The volume per atom of W3MoO12 (Pmmm) as we varied the strain along [100] under uniaxial stress

We used the chgnet package with CHGNet 0.3.0 to work out which strain along [100] under uniaxial stress gave W3MoO12 (Pmmm) a volume per atom of 14.296 Å³, allowing 0.010 Å³ either way. Only the settings -1, -0.5, 0, +0.5 and +1 % are admissible for the calculations.

We opened with a run at -0.5 %. It returned 14.320 Å³.

Since stretching a crystal usually gives it more volume, and our value was too high, we went to -1 % next. It came out at 14.254 Å³. The target, 14.296 Å³, fell between the results for -1 % and -0.5 %, two settings right next to each other. Neither result was close enough, so the search stopped there. The best we had was -0.5 %, at 14.320 Å³. Interpolating linearly, we estimated that the target lay at about -0.68 %.